# Cs2BaSnI6 (P4/m): biaxial strain in the (001) plane required for a target in-plane stress

Calculations with PBEsol in VASP 6.6.1 serve to find the biaxial strain in the (001) plane at which the in-plane stress of Cs2BaSnI6 (P4/m) equals 0.28 GPa within 0.03 GPa. No settings other than -1, -0.5, +0.5 and +1 % were accessible to the calculations.

The search starts at -1 %, which gives -0.33 GPa.

The value so far is too low. Since more stretching needs more tensile stress, the next setting is -0.5 %, which gives -0.16 GPa.

By a linear estimate from the last two runs, the target lies at about +0.79 %. The nearest setting, +1 %, yields 0.29 GPa.

The search thus ends after three runs, the target of 0.28 GPa being met within the tolerance.